# Finding a crystal with a wanted maximum zone-centre phonon frequency without LO shift among crystals of space group Cmmm

Which of 11 crystals of space group Cmmm has a maximum zone-centre phonon frequency without LO shift of 774.4 cm⁻¹, within 20.0 cm⁻¹? We compute the maximum zone-centre phonon frequency without LO shift one candidate at a time with PET-OMat-S in UPET. Below are the volumes per atom of the candidates, as found in earlier calculations.

\begin{tabular}{lr}
\hline
candidate & volume per atom (Å³) \\
\hline
ZrHf2VO8 & 12.200 \\
CdCo6Hg2Si3 & 12.985 \\
HfTiSe4 & 24.718 \\
Al4CuAg & 17.944 \\
NbCrO4 & 11.392 \\
Ta2VO6 & 11.981 \\
Ni3PdSi8 & 14.059 \\
MnCuF4 & 12.536 \\
TaNb2Ru9 & 14.821 \\
ZrTi2VSi4 & 15.200 \\
SiGeO4 & 8.869 \\
\hline
\end{tabular}

For crystals of space group Cmmm, earlier results mostly pair a larger volume per atom with a lower maximum zone-centre phonon frequency without LO shift, and this guides the search. The search begins with Ta2VO6, at 809.5 cm⁻¹. Above the target, hence CdCo6Hg2Si3 next, whose volume per atom of 12.985 Å³ is larger. Result: 365.4 cm⁻¹. From a straight line through the last two points, the volume per atom should be near 12.060 Å³. We choose ZrHf2VO8, with 12.200 Å³, and obtain 767.7 cm⁻¹. This lies close enough to the target of 774.4 cm⁻¹, which makes this crystal the answer.